Finding the biaxial strain in the (0001) plane at which Ga3As2P (P3m1) reaches a target density

This section determines which biaxial strain in the (0001) plane brings the density of Ga3As2P (P3m1) to 4.503 g/cm³ within 0.005 g/cm³, using GFN1-xTB in tblite 0.8.0. Calculations are available only at 0, +0.5, +1 and +1.5 %.

The search starts at +0.5 %, where the result is 4.566 g/cm³. It is known that stretching a crystal usually lowers its density. Given a result that is too high, the search continued with +1 %, which gave 4.536 g/cm³.

A linear estimate from the last two runs places the target near +1.55 %. The closest setting that can be used is +1.5 %, and it yields 4.504 g/cm³. The run at +1.5 % gives 4.504 g/cm³, which meets the target of 4.503 g/cm³. The search took three runs.